Here we go through 9 crystals that contain boron, calculating the transverse speed of sound of one at a time with PET-OMat-S in UPET, until one reaches 5.38 km/s within 0.10 km/s.

From earlier calculations, the candidates have the following mean nearest-neighbour distances.

| candidate | mean nearest-neighbour distance (Å) |
|---|---|
| Al3GaB2As6 (Cm) | 2.259 |
| MnCrFe8Si2B4 (I4/m) | 2.112 |
| Li4GaBSb2 (R-3m) | 2.709 |
| NiB (CsCl type) | 2.176 |
| Mg2MnB6 (C2/m) | 1.947 |
| InBP2 (P-4m2) | 2.184 |
| CoNiB (Fmmm) | 2.120 |
| Fe2CoNiB2 (Fmm2) | 2.130 |
| Al6GaBP8 (P1) | 2.255 |

Earlier results for crystals that contain boron show that those with a larger mean nearest-neighbour distance mostly have a lower transverse speed of sound. This guides the choice of candidates. The first candidate is NiB, and its transverse speed of sound comes out as 2.50 km/s. This is too low, so we go to a crystal with a smaller mean nearest-neighbour distance: Mg2MnB6, whose mean nearest-neighbour distance is 1.947 Å. It gives 6.63 km/s. Since the value is too high, we move to CoNiB, which has a larger mean nearest-neighbour distance (2.120 Å). The result is 3.67 km/s. That falls short. A crystal with a smaller mean nearest-neighbour distance is next, namely MnCrFe8Si2B4 at 2.112 Å, giving 4.09 km/s. The search ends here without a match. Going by the results so far and the rule that guided the search, the crystal we want should have a mean nearest-neighbour distance between 1.947 Å and 2.112 Å, but none of the candidates we have not yet tried falls in that range. The closest result was that of Mg2MnB6, at 6.63 km/s.